Finding the biaxial strain in the (001) plane that gives Nb (bcc) a chosen basal-plane Drude plasma energy

We want to know at which biaxial strain in the (001) plane the basal-plane Drude plasma energy of Nb (bcc) comes to 9.345 eV, allowing a deviation of 0.030 eV. Calculations with rev-vdW-DF2 in VASP 6.6.1 give the answer. Note the two steps: the structures were relaxed with r2SCAN, and the properties were calculated afterwards with a different method. The set of allowed settings is limited to -3, -1.5, +1.5 and +3 %.

A first calculation at -3 % yields 9.421 eV. The first run was made at an extreme setting, and the result was above the target. This leaves settings on one side only. We therefore try -1.5 % next and obtain 9.345 eV. Since this is close enough to 9.345 eV, the search is complete.